We want the pressure at which AlIr (CsCl type) has a Fermi velocity of 4.19 ×10⁵ m/s. A deviation of up to 0.03 ×10⁵ m/s is acceptable. The calculations use WC in Elk. Structure relaxation was done separately, with r2SCAN. Only the settings 0, 4, 8, 12 and 16 GPa are open to us.

We begin at 0 GPa. The result is 4.06 ×10⁵ m/s.

The first run used an extreme setting. Its value is too low. Only settings on one side remain. The next run uses 4 GPa. It gives 4.21 ×10⁵ m/s.

This meets the target within the tolerance. The search took two runs.